Problem: which of 11 crystals of space group Fmmm has a density of 5.3 g/cm³, within 0.4 g/cm³? The density is calculated with PBEsol in VASP, one candidate at a time.

The mean atomic mass of each candidate is already known:

| candidate | mean atomic mass (u) |
|---|---|
| Nb2W3 | 147.5 |
| HfTaSi | 129.2 |
| Ba2ZrHf2TiPb2O12 | 68.9 |
| FeSiGe | 52.2 |
| Rb2Co3S4 | 52.9 |
| MnHg2Sn2 | 138.7 |
| Rb2Cu3S4 | 54.4 |
| HfTi3Si2Ge2 | 65.4 |
| In2TeS | 97.3 |
| W6Mo | 171.3 |
| ZrSi4GeSn2O16 | 32.1 |

For crystals of space group Fmmm, earlier results suggest that a higher mean atomic mass mostly comes with a higher density. The candidates are picked with this in mind.

1. For W6Mo, the first candidate, the calculation gives 18.2 g/cm³.
2. The result lies above the target, so FeSiGe, whose mean atomic mass is lower at 52.2 u, is tried. It gives 6.7 g/cm³.
3. Next comes ZrSi4GeSn2O16, whose mean atomic mass of 32.1 u is nearest to 37.7 u, where a straight line through the last two results reaches the target. It gives 5.4 g/cm³.

The search therefore ends here, after three runs, with the crystal that reaches 5.3 g/cm³.